**Locating a given band gap among crystals that contain bismuth**

The aim was to find which of 13 crystals that contain bismuth had a band gap of 4.1 eV, within 0.2 eV. The band gap was calculated with HSE06 in VASP 6.6.1 for one candidate at a time. The crystal structures had been relaxed beforehand with PBEsol.

The candidates are listed below together with their mean atomic mass, which was known in advance.

| candidate | mean atomic mass (u) |
|---|---|
| CaAuBi (half-Heusler) | 148.7 |
| BiSbSe3 (R3m) | 113.5 |
| LiBiSe3 (R-3c) | 90.6 |
| Sc2BiIO4 (P4/mmm) | 61.2 |
| YBiH2O4 (Pm) | 45.5 |
| ScGaBi2O6 (R-3) | 62.9 |
| AlBiO3 (R3m) | 56.8 |
| Cs2NaBiF6 (Fm-3m) | 61.2 |
| GeBiSbTe4 (I-4m2) | 130.5 |
| GaInBi2 (P3m1) | 150.6 |
| Bi4BrNO4 (C2/m) | 99.4 |
| LaAl2BiO6 (P4_2/mcm) | 49.8 |
| NaLi5Bi2 (P3m1) | 59.5 |

Earlier work on crystals that contain bismuth had shown a general tendency for a higher mean atomic mass to accompany a smaller band gap, and the search followed this tendency. For AlBiO3, the first candidate, the calculated band gap was 3.8 eV. Being too low, the result led to the choice of LaAl2BiO6, a crystal with a lower mean atomic mass of 49.8 u, which yielded 4.0 eV. This crystal satisfied the requirement of 4.1 eV, and the search closed after two runs.